# Screening aluminium vacancies in crystals that contain phosphorus for a target defect formation energy

We ask which of 12 aluminium vacancies in crystals that contain phosphorus has a defect formation energy of 4.66 eV, within 0.10 eV, and calculate the defect formation energy one candidate at a time with PBE in VASP.

The following table collects the maximum shift of a host atom of the candidates, taken from earlier calculations.

```
candidate	crystal structure	defect	max. shift of a host atom (Å)
AlGaPN	P3m1	Al vacancy (next to 3 N), cell of 35 atoms	0.78
Al4AsP3	P-43m	Al vacancy, cell of 31 atoms	0.23
Al2Ga2Sb2AsP	Pm	Al vacancy (next to 1 As and 3 Sb), cell of 31 atoms	0.50
Al6PN5	Cm	Al vacancy (site 2 of 6), cell of 35 atoms	0.55
Al6Sb2As3P	Cm	Al vacancy (site 2 of 6), cell of 35 atoms	0.55
Al5GaAs5P	P3m1	Al vacancy (site 5 of 5), cell of 35 atoms	1.60
Al2Ga3InP6	Cm	Al vacancy (site 2 of 2), cell of 23 atoms	0.37
AlGaIn2P4	Pmm2	Al vacancy, cell of 31 atoms	0.09
Al4GaP5	I-4	Al vacancy, cell of 29 atoms	0.03
Al2GaAsP2	P3m1	Al vacancy (next to 4 P), cell of 23 atoms	0.07
Al3PN2	P3m1	Al vacancy (site 3 of 6), cell of 35 atoms	0.47
Al6GaBP8	P-42m	Al vacancy (site 2 of 3), cell of 31 atoms	0.15
```

Earlier results for aluminium vacancies in crystals that contain phosphorus show that those with a larger maximum shift of a host atom mostly have a lower defect formation energy. This guides the choice of candidates.

Our first calculation, on the Al vacancy in Al6Sb2As3P, returns 3.47 eV. The result falls short of the target. We therefore pick the Al vacancy in Al6GaBP8, whose maximum shift of a host atom is smaller at 0.15 Å, and obtain 4.62 eV. This crystal meets 4.66 eV, and the search concludes.